Locating the strain along [100] under uniaxial stress at which Fe9Pt2Ge (Cmmm) attains a given mean nearest-neighbour distance

The aim of this series is to determine at which strain along [100] under uniaxial stress the mean nearest-neighbour distance of Fe9Pt2Ge (Cmmm) reaches 2.5709 Å, within 0.0010 Å. Calculations with PBE in VASP 6.6.1 are used to answer this. The runs are restricted to -1.5, -1, -0.5 and 0 %, and no other settings are available.

The initial run was made at 0 % and produced 2.5761 Å. The value obtained so far is too high. Since stretching a crystal usually moves its atoms apart, the next run was made at -1 %, which gives 2.5633 Å. A linear estimate from the last two results places the target at about -0.41 %. The run was made at -0.5 %, the closest setting available, and yielded 2.5705 Å. The result is within the tolerance, so no further runs are required.

The table below gives the complete record of runs, arranged in the order in which they were made.

\begin{tabular}{lr}
\hline
strain (\%) & mean nearest-neighbour distance (Å) \\
\hline
0 & 2.5761 \\
-1 & 2.5633 \\
-0.5 & 2.5705 \\
\hline
\end{tabular}